## CsAg2Br3 (Cmcm): choice of share of Br replaced by Cl for a target volume per atom

The target is a volume per atom of 31.317 Å³ for CsAg2Br3 (Cmcm), with a tolerance of 0.200 Å³. The setting varied is share of Br replaced by Cl. Each run is an r2SCAN calculation in VASP. No setting other than 0, 33.3, 66.7, 83.3 and 100 % is open for a run.

At 0 %, the first result is 34.804 Å³.

The first run sat at the edge of the available settings. It came out too high. Settings on only one side are left to try. The run with 66.7 % gives 31.939 Å³.

By a straight line through the last two results, the target lies at about 81 %. 83.3 % is the nearest setting that can be used. It gives 31.398 Å³.

The result meets the target within the tolerance. No further runs are needed.